## The biaxial strain in the (0001) plane at which Ga4As3P (R3m) reaches a chosen density

The task was to determine the biaxial strain in the (0001) plane that brings the density of Ga4As3P (R3m) to 4.74 g/cm³ within 0.01 g/cm³. I used PET-OMat-S in UPET 0.3.1 for this. As it stands, we can compute results at -0.5, 0, +0.5 and +1 % and at no other settings.

The first run, at -0.5 %, gave 4.85 g/cm³. It is known that stretching a crystal usually lowers its density. As the value was too high, the next run used 0 %, and the result was 4.81 g/cm³. On a straight line through the two latest runs, the target falls at about +0.87 %. The run at +1 %, the closest available, gave 4.74 g/cm³. With this result the target is met within the tolerance, after three runs.